### Search over strain along the line at right angles to a shortest lattice vector under uniaxial stress for a set film height of AlCuTe2 (single layer)

The question is which strain along the line at right angles to a shortest lattice vector under uniaxial stress brings the film height of AlCuTe2 (single layer) to 3.40 Å, within 0.01 Å. Calculations with PET-MAD-S 1.6 in UPET 0.3.1 answer it. The set of possible settings is limited to 0, +1.5, +3 and +6 %.

The first run, at 0 %, gives 3.42 Å.

The first setting lay at the edge of the range. The resulting value was too high. The search could only continue in one direction. It continued with +1.5 %. The value there is 3.40 Å.

This matches the target within the tolerance. The search ends here.